### Crystals that contain niobium: selection of a candidate by mean nearest-neighbour distance

Calculations with PBE, performed in VASP for one candidate at a time, are used to find which of 14 crystals that contain niobium has a mean nearest-neighbour distance of 2.23 Å to within 0.02 Å. The following table gives the known mean atomic mass for every candidate.

```
candidate            mean atomic mass (u)
NbW4Si9Ge (I4mm)                       77
TiNb2MoN4 (P-3m1)                      48
NbBiO4 (P-4m2)                         61
K3Nb2Ag6PS12 (I222)                    57
Mg2NbO4 (Imma)                         29
TaNbS5 (I4mm)                          62
NbWSi2Ge2 (P4mm)                       80
LiZrNbAu (Pmm2)                        97
TaNbN2 (P-6m2)                         75
NbMo3 (Cmmm)                           95
ZrNb5N6 (R32)                          53
K2NbBr3Cl3 (R3m)                       57
Ta2NbCo8Mo (P3m1)                      85
HfTi4Nb5Si6 (Amm2)                     63
```

Since earlier results for crystals that contain niobium show a larger mean nearest-neighbour distance mostly where the mean atomic mass is higher, the candidates are chosen with this in view. Starting with NbW4Si9Ge, one obtains a mean nearest-neighbour distance of 2.63 Å. This is too high, so a crystal with a lower mean atomic mass is taken next. The choice is TiNb2MoN4, with a mean atomic mass of 48 u, and it gives 2.18 Å. According to a linear estimate based on the last two results, the target corresponds to a mean atomic mass of about 51 u. ZrNb5N6, at 53 u, is the closest candidate remaining and gives 2.22 Å. ZrNb5N6 meets the target with 2.22 Å, after three runs.